Matching a wanted change in volume per atom across lead-doped crystals

Which of 15 lead-doped crystals has a change in volume per atom of 4.6 %, within 0.1 %? We calculate the change in volume per atom for one candidate at a time, with MACE-MPA-0+D3(BJ) in MACE.

We already know the distance to the site's neighbours of every candidate from earlier calculations. Here they are.

```
candidate   crystal structure                      defect  mean distance to neighbours (Å)
As2Te3                   R-3m  Pb-doped, cell of 35 atoms                             2.95
BaYCuS3                  Cmcm  Pb-doped, cell of 36 atoms                             2.74
Bi5SbSe6                 P3m1  Pb-doped, cell of 36 atoms                             3.07
SrAl4O7                  C2/c  Pb-doped, cell of 48 atoms                             2.29
BaSr2P2O8                R-3m  Pb-doped, cell of 26 atoms                             2.75
Sc2S3                    Fddd  Pb-doped, cell of 40 atoms                             2.74
In2TeSe                P6_3mc  Pb-doped, cell of 32 atoms                             2.90
InTe                 P6_3/mmc  Pb-doped, cell of 32 atoms                             2.92
Al4AsP3                  Amm2  Pb-doped, cell of 32 atoms                             2.63
AlAgO2                 Pna2_1  Pb-doped, cell of 32 atoms                             2.15
GaAlSb2                 P-4m2  Pb-doped, cell of 32 atoms                             2.89
GaInAs2                   R3m  Pb-doped, cell of 28 atoms                             2.71
GaTe                    P-6m2  Pb-doped, cell of 32 atoms                             2.82
AlGa2In3P6                 Cm  Pb-doped, cell of 36 atoms                             2.70
BiSI                     Pnma  Pb-doped, cell of 24 atoms                             2.87
```

Earlier data on lead-doped crystals show a trend. Those with a larger distance to the site's neighbours mostly have a smaller change in volume per atom. We let this trend guide the search.

Pb-doped BiSI goes first. It gives 0.2 %.

Below the target. Next comes Pb-doped AlAgO2, with a smaller distance to the site's neighbours of 2.15 Å. It gives 4.6 %.

This is the crystal we are looking for, so the search ends.